The aim is to establish, by PBE calculations in the unnamed plane-wave code, the pressure at which the lattice parameter c of TiTa2NbN4 (R3m) equals 30.411 Å to within 0.010 Å. The settings that can be calculated are 0, 2, 4, 6 and 8 GPa. Values in between cannot be run.

We began at 0 GPa, which gives 30.495 Å.

Because pressure usually shortens the lattice parameters, a value that is too high points towards 2 GPa. That setting is run next and yields 30.436 Å.

The change was in the right direction but insufficient, so we went on to 6 GPa, which gives 30.312 Å.

With the target bracketed by 2 GPa and 6 GPa, the next run was made at 4 GPa: 30.375 Å.

The search ends without a match. Settings 2 GPa and 4 GPa are adjacent and bracket the target of 30.411 Å, yet both fall outside tolerance. 2 GPa comes closest with 30.436 Å, and linear interpolation places the target at roughly 2.8 GPa.